The question is which of 11 crystals that contain barium reaches a Debye temperature of 199 K, to within 10 K. Each candidate is calculated separately with PBEsol, using the unnamed code.

The mean atomic mass is known for all candidates and is given below.

| candidate | mean atomic mass (u) |
|---|---|
| Ba2SrF6 (P-3m1) | 53 |
| BaSr3Sb2O (I4mm) | 94 |
| Ba3Na3BiP2 (P-6) | 84 |
| Ba2TaInO6 (P4/mmm) | 67 |
| BaTiO3 (R3m) | 47 |
| Ba2Ag2BiAs (P-3m1) | 129 |
| BaS (rock salt) | 85 |
| Ba2TiFeO6 (P4/mmm) | 47 |
| Ba4Zr3HfO12 (Im-3m) | 60 |
| Ba2AlOsS6 (Fm-3m) | 68 |
| BaSr2Pt3Sb3 (R32) | 140 |

For crystals that contain barium, earlier results give a useful rule: when the mean atomic mass is higher, the Debye temperature is mostly lower. The choice below follows this rule. We start with Ba3Na3BiP2, which gives 221 K. The result is above the target. The next choice is a crystal with a higher mean atomic mass: BaSr3Sb2O, at 94 u. It gives 238 K. For BaSr3Sb2O, the value went the wrong way, contrary to the rule of thumb. This shows that the mean atomic mass is not the only factor. We continue. To lower the result, we choose a higher mean atomic mass. The candidate Ba2Ag2BiAs (129 u) gives 204 K. The result lies within the tolerance around the target, which makes this crystal the answer to the search.